Here the biaxial strain in the (11-20) plane is varied until the in-plane stress of AlBP2 (P3m1) lies within 0.30 GPa of 1.34 GPa. Every run uses PBEsol and the program VASP 6.6.1. Only the settings -1, -0.5, +0.5 and +1 % can be computed. Intermediate values are not available.

The first run, at -0.5 %, gives -1.40 GPa. As the current value is too low and more stretching needs more tensile stress, the search moves to +1 %. This gives 2.68 GPa. From a linear estimate, about +0.51 % should hit the target. The closest available setting is +0.5 %, and its result is 1.36 GPa. We are within the tolerance, so the search is complete.